The target is a density of 2.603 g/cm³ for SiO2 (P3_221), with a tolerance of 0.010 g/cm³. The setting varied is biaxial strain in the (0001) plane. Each run is a non-SCC DFTB calculation in DFTB+. Runs are available only at -2, -1, 0, +1 and +2 %.

Starting at -2 % gives a value of 2.812 g/cm³. So far the result is too high. Since stretching a crystal usually lowers its density, the search moves to 0 %. The value there is 2.705 g/cm³. By a straight line through the last two results, the target lies at about +1.9 %. +2 % is the nearest setting that can be used. It gives 2.599 g/cm³. The result meets the target within the tolerance. No further runs are needed.